## Finding the pressure at which P3N5 (Imm2) reaches a given density

At what pressure does the density of P3N5 (Imm2) reach 3.75 g/cm³, within 0.01 g/cm³? To be settled by PBEsol calculations in VASP 6.6.1. Possible settings for the runs: 0, 2, 4 and 6 GPa only.

At 6 GPa the result is 3.81 g/cm³. The result is too high, and pressure raises the density. Moved to 2 GPa accordingly, which gives 3.69 g/cm³. Drawing a straight line through the last two points puts the target near 4.0 GPa. The closest setting on offer is 4 GPa. Result: 3.75 g/cm³. That meets the target of 3.75 g/cm³ within tolerance. No further runs needed.